The aim here is to find the share of Si replaced by In at which the lattice parameter a of PdPtIr2Si4 (Pm) reaches 5.511 Å, to within 0.009 Å. This was done with calculations using PBEsol in VASP 6.6.1. The calculations were limited to the settings 0, 6.25, 12.5 and 25 %. Any answer therefore refers to one of these values rather than to a point in between.

The first run, at 0 %, gives 5.421 Å.

The first run used the setting at one end of the available range, and the value it gave was too low. This meant that only the settings on one side of it were left to try, so the next run used 12.5 %, which gave 5.507 Å. This is within the tolerance, so the search ended here.